## Finding a crystal with a chosen band gap among crystals that contain selenium

We have 13 crystals that contain selenium. We want one with a band gap of 3.0 eV, give or take 0.1 eV. Each candidate is calculated in turn, using r2SCAN in the unnamed plane-wave code.

From earlier calculations, we have the following values of formation energy.

| candidate | structure | formation energy (eV/atom) |
|---|---|---|
| Mg2Zn2HgSe5 | I-4m2 | −0.96 |
| LiInCo4Se8 | F-43m | −0.50 |
| Cd6Se5S | P3m1 | −0.77 |
| AlAuSeS | I2_12_12_1 | −0.65 |
| Zn5Se2S3 | Cm | −0.93 |
| Mg2Cd3Te3Se2 | Cm | −0.88 |
| AgSbSe | Pnma | −0.13 |
| MgPb3Te2Se2 | R3m | −0.71 |
| Ca6SeS5 | P-62m | −2.36 |
| MgCd3Te2Se2 | P3m1 | −0.77 |
| LiAgB2Se4 | I-4 | −0.40 |
| GaInAg2Se4 | I-4 | −0.54 |
| Ge8Te4SeS3 | R-3m | −0.04 |

For crystals that contain selenium, past results show a trend. When the formation energy is higher, the band gap is mostly smaller. We let this guide the search.

1. We start with MgPb3Te2Se2. The result is 0.8 eV.
2. With the result below the target, the search moved to Ca6SeS5, whose formation energy is lower at −2.36 eV/atom, and obtained 2.9 eV.

That is our crystal. In total we made two runs.